Problem: which of 10 crystals that contain silicon has an estimated Vickers hardness of 25 GPa, within 1 GPa? The estimated Vickers hardness is calculated with PET-MAD-S 1.6 in UPET 0.3.1, one candidate at a time.

For each candidate, the volume per atom is already available from previous calculations:

| candidate | structure | volume per atom (Å³) |
|---|---|---|
| SiGe2Sn3 | Cm | 28.3 |
| SiGe5N8 | I-4 | 10.9 |
| Si4GeC5 | P3m1 | 10.7 |
| Si3Ge2C | Cmc2_1 | 16.7 |
| SiGe3Sn2 | Cm | 26.3 |
| Si4GeC | Imm2 | 16.7 |
| GeSiC2 | I-42d | 11.1 |
| Si2Ge2SnC | Imm2 | 19.1 |
| Si5Sn | P2_1/m | 22.3 |
| Si3Ge5 | P-43m | 21.8 |

Among crystals that contain silicon, a larger volume per atom has mostly gone with a lower estimated Vickers hardness in earlier results. The search uses this as a guide. The search begins with SiGe2Sn3, which gives 4 GPa. Too low. Next is a crystal with a smaller volume per atom, namely GeSiC2 (11.1 Å³), which gives 25 GPa. The tolerance is met, and the search ends with this crystal.